### Locating a crystal with a set band gap among films that contain aluminium

This report covers a search among 12 films that contain aluminium for a band gap of 0.95 eV within 0.10 eV. Each candidate is calculated separately with PBEsol in the unnamed plane-wave code.

Starting point: mean nearest-neighbour distance per candidate, from earlier calculations.

| candidate | crystal structure | film | mean nearest-neighbour distance (Å) |
|---|---|---|---|
| Al2O3(11-20) | R3m | 4.5 Å | 1.771 |
| AlIn4As3P2(100) | I-4m2 | 8.4 Å | 2.515 |
| AlCu(100) | C2/m | 3.8 Å | 2.517 |
| AlCoRh2(100) | – | 8 Å, Al at the surface | 2.523 |
| AlGa4SbAs4(010) | Cm | 8.2 Å | 2.457 |
| GaAlAs2(11-20) | P3m1 | 16.0 Å | 2.435 |
| Al2GaP3(11-20) | P3m1 | 5.8 Å | 2.339 |
| Al2Ru(010) | Fddd | 12.0 Å | 2.547 |
| MnAlCo2(110) | Heusler | 8.0 Å | 2.389 |
| NbAlO4(100) | P2_1 | 14.6 Å | 1.877 |
| ScAlN2(110) | P4/mmm | 19.3 Å | 2.103 |
| TiTaAl2Ag4(110) | – | 8 Å, Ta at the surface | 2.668 |

Guiding rule, from earlier results for films that contain aluminium: the mean nearest-neighbour distance and the band gap mostly move in opposite directions, so a larger mean nearest-neighbour distance points to a smaller band gap.

First candidate: MnAlCo2(110). Calculated band gap: 0.00 eV.

The result is too low. ScAlN2(110), with a smaller mean nearest-neighbour distance (2.103 Å), follows and gives 0.95 eV.

This is the crystal that was looked for, and the search ends.